At which biaxial strain in the (001) plane does the minimum direct gap of ZrO2 (P2_1/c) reach 3.54 eV? We allow a tolerance of 0.01 eV and find the answer with LDA calculations in CP2K 2026.2. Before these calculations, the crystal structures had been relaxed with PBEsol. Before we look for an answer, keep in mind that calculations can only be run at a fixed set of settings, namely -3, -1.5, 0, +1.5 and +3 %.

We begin at 0 %. This first run gives 3.52 eV. This is too low. From one run alone we cannot tell which way to move, so a second run is made at +1.5 %. It gives 3.48 eV. The last step went the wrong way, so the next run is at -3 %, on the other side. It gives 3.83 eV. The target lies between the results at -3 % and 0 %, so the next run is at -1.5 %, which lies between them. It gives 3.58 eV. The search ends without a matching setting. The target of 3.54 eV lies between the results for -1.5 % and 0 %, which are neighbouring settings, but neither result is within the tolerance. The closer of the two is 0 %, with 3.52 eV. A straight line between the two results would reach the target at about -0.5 %.